## Finding the strain along [001] under uniaxial stress that gives SiGe3Sn2N8 (Cm) a chosen band gap

We look for the strain along [001] under uniaxial stress at which the band gap of SiGe3Sn2N8 (Cm) reaches 1.199 eV within 0.010 eV, and answer this with PBEsol calculations in VASP. Only the settings -2.4, -1.2, 0, +1.2 and +2.4 % are open to calculation.

At 0 %, the first run yields 1.142 eV. Since the result is too low and one run does not fix the direction, a second run follows at +1.2 %. It gives 1.052 eV. A straight line through the last two runs reaches the target at about -0.8 %. The nearest available setting is -1.2 %, and it gives 1.205 eV. The value falls within the tolerance, and the search concludes here.